For ErNbMo4 (F-43m), the strain along [110] under uniaxial stress is to be found at which the density equals 10.122 g/cm³ within 0.005 g/cm³. Runs are made with PBEsol in VASP 6.6.1. Calculations are available only at the settings -2, -1, 0 and +2 %.

The search is begun at 0 %, where 10.087 g/cm³ is found.

A value that is too low has been obtained up to this point. Given that stretching a crystal usually lowers its density, the next run is made at -2 %. The result is 10.122 g/cm³.

With this result inside the tolerance, the search is complete after two runs.